We search for the biaxial strain in the (001) plane that brings the mean nearest-neighbour distance of CdSb (Pbca) to 2.821 Å, within 0.001 Å, using vdW-DF-C09 calculations in SIESTA 5.4.2. The available settings are limited to 0, +0.5, +1 and +1.5 %.

A first run at 0 % gives 2.808 Å. The value so far is too low. Since stretching a crystal usually moves its atoms apart, the next setting is +0.5 %, which gives 2.813 Å. The last two runs, joined by a straight line, point to about +1.30 %. The nearest setting, +1.5 %, gives 2.822 Å. This lies within the tolerance, and the search is complete.

The table lists every run above in the order carried out.

| strain (%) | mean nearest-neighbour distance (Å) |
|---|---|
| 0 | 2.808 |
| 0.5 | 2.813 |
| 1.5 | 2.822 |